Target for this search: a maximum zone-centre phonon frequency without LO shift of 251.64 cm⁻¹, within 20.00 cm⁻¹, among 12 crystals of space group R3 that contain lead. The candidates are calculated one by one with PET-OMat-S in UPET. Earlier calculations provide the mean nearest-neighbour distance for every candidate, as given in the following table.

| candidate | mean nearest-neighbour distance (Å) |
|---|---|
| Cd2GePbO6 | 2.032 |
| Fe2SnPbO6 | 2.052 |
| WGe3Pb3O12 | 1.884 |
| Si3Pb3N8 | 1.846 |
| Ru4Ge3Pb | 2.517 |
| Fe4Si3Pb | 2.350 |
| TiFe2PbO6 | 2.017 |
| MgCdGePbO6 | 2.011 |
| ZrFe2PbO6 | 2.056 |
| Ru4SiPb3 | 2.526 |
| Ti2MnPbO6 | 1.974 |
| HfFe2PbO6 | 2.050 |

Previous results for crystals of space group R3 that contain lead point to an opposing tendency, namely that a larger mean nearest-neighbour distance mostly accompanies a lower maximum zone-centre phonon frequency without LO shift. This informs the choice.

First, HfFe2PbO6 was calculated, giving 624.76 cm⁻¹.

Too high. Following the rule of thumb, Ru4Ge3Pb was chosen next for its larger mean nearest-neighbour distance of 2.517 Å, and it gave 262.62 cm⁻¹.

This identifies the crystal in question, and no further candidates were examined.